Search among crystals of space group R3m for a target minimum direct gap

Target: a minimum direct gap of 1.63 eV (within 0.06 eV) among 16 crystals of space group R3m. Candidates are calculated one at a time with r2SCAN using VASP 6.6.1. The crystal structures were relaxed beforehand with PBE+D3(BJ).

Each candidate with its known mean atomic mass:

\begin{tabular}{lr}
\hline
candidate & mean atomic mass (u) \\
\hline
LaAlO3 & 43 \\
Ga4Se3S & 68 \\
MoSeS & 69 \\
Bi3SbS6 & 94 \\
HfSeS & 97 \\
SbAsSe3 & 87 \\
WO2 & 72 \\
SbAsTe2S & 97 \\
K4PbCS & 58 \\
YAlO3 & 33 \\
LaYGeI2 & 111 \\
GaSe & 74 \\
Ga2SeS & 63 \\
MoS2 & 53 \\
NaBiAsBr & 97 \\
SnPbP2 & 97 \\
\hline
\end{tabular}

Among crystals of space group R3m, a higher mean atomic mass has mostly gone with a smaller minimum direct gap in earlier results. The choice of the next candidate relies on this, within crystals of space group R3m only. First candidate: MoSeS, giving 1.77 eV. Too high: the search moves to a higher mean atomic mass, choosing GaSe (74 u). The result is 1.23 eV. The result falls short of the target. Next is WO2, whose mean atomic mass is lower at 72 u, and it gives 1.65 eV. This crystal is the one sought, and the search ends after three runs.